Search among 11 crystals of three elements for a mean nearest-neighbour distance of 1.94 Å, within 0.04 Å. Each mean nearest-neighbour distance is calculated separately, with PET-MAD-S 1.6 in UPET 0.3.1.

The mean atomic mass of each candidate is already known:

| candidate | mean atomic mass (u) |
|---|---|
| Nb3CN2 (C2/m) | 53.12 |
| Au2PbP2 (Cmcm) | 132.62 |
| Sn2Sb2Te5 (P-1) | 124.33 |
| Cs5RbCl6 (P2/m) | 80.23 |
| Mg5Cd2O7 (I4/mmm) | 32.74 |
| Al2SbAs (Pmn2_1) | 62.66 |
| Li8SnO6 (P6_3cm) | 18.01 |
| CuAuSn2 (Pnnm) | 124.48 |
| NbSiAs (P4/nmm) | 65.30 |
| WAsO5 (Pnma) | 48.39 |
| Ni4Si3Ge (Pm) | 48.96 |

Among crystals of three elements, earlier results link the two properties. When the mean atomic mass is higher, the mean nearest-neighbour distance is mostly larger. The choice follows this.

The search begins with NbSiAs, whose mean nearest-neighbour distance is 2.62 Å. The result is above the target. So the next pick is Li8SnO6, with a lower mean atomic mass of 18.01 u. It gives 1.94 Å. That is close enough to 1.94 Å. This crystal is the answer.